**How the share of Ge replaced by B sets the lattice parameter b of Ge3Sn (Pmn2_1)**

Using UPET 0.3.1 with PET-MAD-S 1.6, we search for the share of Ge replaced by B at which the lattice parameter b of Ge3Sn (Pmn2_1) equals 8.3702 Å to within 0.0100 Å. Keep in mind that runs are possible at 0, 4.17, 8.33 and 16.67 % and at no other settings.

The first run, at 8.33 %, gives 8.2128 Å. The value is below the target. With only one run we cannot yet tell the direction, so we try 4.17 % next, which gives 8.2922 Å. If we draw a straight line through the last two results, it meets the target near 0.1 %. We therefore run at 0 %, the closest available setting, and obtain 8.3758 Å. This value is close enough to the target, so the search is finished.